Biaxial strain in the (0001) plane as a route to a target mean nearest-neighbour distance in RbYS2 (R-3m)

The question here is the biaxial strain in the (0001) plane at which RbYS2 (R-3m) attains a mean nearest-neighbour distance of 2.8659 Å, within 0.0020 Å, and it is answered by calculations with PBEsol in Quantum ESPRESSO. Runs could be performed at -3, -2, -1 and 0 % and at no other settings.

Starting at -2 %, the value obtained is 2.8543 Å. Here the value was too low, and stretching a crystal usually moves its atoms apart. The next setting chosen on that basis was 0 %, giving 2.8756 Å.

By a linear estimate from the last two runs, the target lies at about -0.9 %. At -1 %, the nearest setting available, the value is 2.8649 Å. Since this is within the tolerance of the target value, the search was complete after three runs.